# Matching a target Young's modulus within crystals of three elements

I want to find which of 11 crystals of three elements has a Young's modulus of 27.45 GPa, within 6.00 GPa. I calculate the Young's modulus one candidate at a time with PET-OMAD-S in UPET. For reference, here is the mean nearest-neighbour distance of every candidate from earlier calculations.

| candidate | structure | mean nearest-neighbour distance (Å) |
|---|---|---|
| TaNbAs2 | R-3m | 2.6071 |
| CuAu3Sb4 | P2/m | 2.7345 |
| KCuP | P6_3/mmc | 2.6192 |
| LiNbO3 | R3c | 1.9162 |
| HgPbTe2 | R-3m | 3.0676 |
| Ca6MgAu | C2/m | 3.1226 |
| In5Sb3As2 | Imm2 | 2.6967 |
| Ti2TaAl5 | Pmm2 | 2.7297 |
| ScAlN2 | P3m1 | 1.9405 |
| Sc4SeS3 | Pm-3m | 2.6063 |
| HfNbC2 | P-6m2 | 2.2801 |

Earlier results for crystals of three elements show that those with a larger mean nearest-neighbour distance mostly have a lower Young's modulus. I use this to guide the choice.

For KCuP, the first candidate, I get 47.74 GPa. That is too high, so I take a crystal with a larger mean nearest-neighbour distance: CuAu3Sb4, with 2.7345 Å. It gives 56.77 GPa. The rule of thumb fails for CuAu3Sb4: the result moved away from the target. Clearly the mean nearest-neighbour distance is not all that matters. I keep searching. To bring the value down I go to a larger mean nearest-neighbour distance: HgPbTe2 at 3.0676 Å gives 32.07 GPa. That matches the target of 27.45 GPa, so the search ends here after three runs.